The question is which of 11 crystals that contain niobium has a density of 5.17 g/cm³, to within 0.10 g/cm³. We answer it with PBE calculations in VASP 6.6.1, one candidate at a time.

The table collects the mean atomic mass of the candidates, which we know before starting.

```
candidate   structure  mean atomic mass (u)
Y3Nb       Cu3Au type                 89.91
NbSe2I          P-6m2                 94.44
Nb2PdSe4         C2/m                 86.87
NbAs          WC type                 83.91
Zr2NbTe4        P-3m1                112.25
Sr2NbO2        I4/mmm                 60.03
NbSnSe4          P4mm                 87.92
LiNbO3            R3c                 29.57
Nb2Sn2S        I4/mmm                 91.06
NbPd3          I4/mmm                103.04
NbC4           I4/mmm                 28.19
```

Among crystals that contain niobium, a higher mean atomic mass mostly goes with a higher density in earlier results. We use this trend to choose the next candidate.

The first candidate, Y3Nb, gives 5.47 g/cm³.

The value exceeds the target, and we choose Nb2PdSe4, whose mean atomic mass is lower at 86.87 u. It gives 7.13 g/cm³.

Here Nb2PdSe4 breaks the expected trend, ending further from the target, and mean atomic mass therefore cannot decide alone. The search continues. Since the result is too high, the next candidate has a lower mean atomic mass. For Sr2NbO2 (60.03 u), we obtain 5.14 g/cm³.

This crystal therefore matches the target of 5.17 g/cm³, and the search stops after three runs.